## Setting the mean nearest-neighbour distance of SiO2 (rutile) through the thickness of a film with (100) faces

Take SiO2 (rutile). We change its thickness of a film with (100) faces until the mean nearest-neighbour distance is 1.708 Å, within 0.004 Å. The calculations are BKS, done in LAMMPS. Nothing between the listed points is computed. The available settings are 4.2, 8.5, 12.7 and 16.9 Å.

At 16.9 Å, the first run gives 1.730 Å. With the extreme setting yielding an excessive value in the first run, the remaining candidates all lie on a single side. The subsequent calculation at 12.7 Å returns 1.722 Å. Still short of the target, though moving the right way. At 8.5 Å we get 1.707 Å. That is close enough to the target. The search took three runs.

The table below lists every run described so far. They appear in the order in which they were done.

| thickness (Å) | mean nearest-neighbour distance (Å) |
|---|---|
| 16.9 | 1.730 |
| 12.7 | 1.722 |
| 8.5 | 1.707 |